Calculations with PBE, run in VASP, were set up to find the biaxial strain in the (0001) plane at which the mean nearest-neighbour distance of MgZn2O3 (P3m1) reached 2.006 Å, give or take 0.001 Å. Only a fixed set of settings was available for the simulations: 0, +0.75, +1.5 and +2.25 %.

The search began at 0 %, which gave 1.998 Å. The value so far was too low. Since stretching a crystal usually moves its atoms apart, the next run used +1.5 %, which gave 2.009 Å. The last two runs, joined by a straight line, pointed to roughly +1.09 %. At +0.75 %, the closest setting on offer, the result was 2.004 Å. In the end the target of 2.006 Å was bracketed but not met. The results for the neighbouring settings +0.75 % and +1.5 % both fell outside the tolerance, with +0.75 % nearer at 2.004 Å. Joining them with a straight line gave an estimate of about +1.05 % for the point where the target would be reached.